Which biaxial strain in the (001) plane gives Pd2TeSe3 (Pc) the right density of states near the Fermi level

We want to find the biaxial strain in the (001) plane at which Pd2TeSe3 (Pc) has a density of states near the Fermi level of 0.528 states/eV per atom, give or take 0.010 states/eV per atom. To get there, we run optB88-vdW in CP2K 2026.2. The structures themselves were relaxed beforehand with rev-vdW-DF2. Keep in mind that the choices are -4.5, -3, -1.5 and 0 %. We can't do a run at any other setting.

We start at -4.5 % and get 0.390 states/eV per atom. Too low on the first try, and that was at the end of the range, so there is nothing further in that direction. We go to -3 %, which comes out at 0.506 states/eV per atom. The last step helped but fell short. Going on to -1.5 %, we get 0.566 states/eV per atom. We end up between -3 % and -1.5 %, two adjacent settings whose results straddle 0.528 states/eV per atom. Neither is close enough. If we pick the nearer, that's -3 % at 0.506 states/eV per atom, and a straight line between the two results crosses the target at around -2.4 %.